The task is to find the biaxial strain in the (010) plane that gives Sc2InBN4 (Cm) a minimum direct gap of 1.39 eV within 0.01 eV. Each run is an r2SCAN calculation in VASP. All geometries come from an earlier relaxation with PBEsol. We can run the calculations at -1.5, -0.75, 0, +0.75 and +1.5 % and at no other setting.

At 0 %, the first calculation gives 1.27 eV. The result lies below the target, so a second point is needed to find the direction. At −0.75 % the value is 1.33 eV.

The straight line through the two most recent points crosses the target at about −1.50 %. Running at −1.5 %, the nearest option, gives 1.38 eV. That meets the target within the tolerance, and the search ends there.